To find which of 13 crystals that contain sulfur came to a band gap of 3.387 eV, within 0.100 eV, candidates were calculated singly in PySCF with HSE06. The geometries used here came from an earlier relaxation with PBEsol.

Each candidate's mean atomic mass had been known before the search and is given here.

```
candidate	structure	mean atomic mass (u)
Cd3HgS4	Cm	83
SiSnS4	I-4	46
Pb3TeSeS	P3m1	143
HgS	P3_121	116
Pb2SeS	P4/mmm	131
CdZnS2	P3m1	60
SiPbS4	I-4	61
SiGeS4	I-4	38
CdHg3S4	P-43m	105
HgPb3SeS3	Pm	125
LiInS2	P3m1	46
Hg2TeS	P-4m2	140
Cd4TeS3	P-43m	84
```

The search was guided by a trend seen earlier for crystals that contain sulfur: where the mean atomic mass was higher, the band gap was mostly smaller.

For the first candidate, HgPb3SeS3, the result was 0.812 eV. Since the value fell short of the target, the next candidate was SiGeS4, with a lower mean atomic mass of 38 u. Its result was 3.348 eV. The search ended here, since this was the crystal that had been sought.